Target: a volume per atom of 12.490 Å³ for CoSi2 (fluorite), within 0.004 Å³, set by strain along [111] under uniaxial stress. Runs use PBEsol in the unnamed code. Calculations are available only at -0.5, 0, +0.5 and +1 %.

A first run at -0.5 % yields 12.461 Å³. Because stretching a crystal usually gives it more volume, a value that is too low calls for a move to 0 %. That setting gives 12.488 Å³. The result is within the tolerance, so the search stops here, after two runs.